Setting the volume per atom of BN (P6_3/mmc) by pressure

For BN (P6_3/mmc), I searched for the pressure that gives a volume per atom of 8.81 Å³, within 0.04 Å³. The runs used PBE+D3(BJ) in the unnamed code. I can only run it at 0, 0.3, 0.7, 1.5, 3, 5 and 10 GPa.

At 0 GPa, the first result is 8.99 Å³. The current value is too high. The relevant fact here is that pressure lowers the volume per atom. Following it, the next setting is 0.7 GPa. That run gives 8.79 Å³. That is close enough to the target of 8.81 Å³, and I stopped there.